### Tuning the band gap of BP (zinc blende) by isotropic strain

Target: band gap of 1.54 eV for BP (zinc blende), within 0.01 eV. Setting to vary: isotropic strain. Calculations with r2SCAN in the unnamed code. Settings are limited to -3.43, 0, +0.54, +0.93 and +3.28 %. Other values cannot be run.

Started at 0 %. Result: 1.41 eV.

Value too low so far. Direction unknown, so tried +0.93 %. Got 1.45 eV.

From a straight line through the last two results: about +3.02 %. Nearest setting, +3.28 %, gives 1.54 eV.

This meets the target of 1.54 eV. Done after three runs.

All runs so far, in the order they were made:

```
strain (%)  band gap (eV)
0                    1.41
0.93                 1.45
3.28                 1.54
```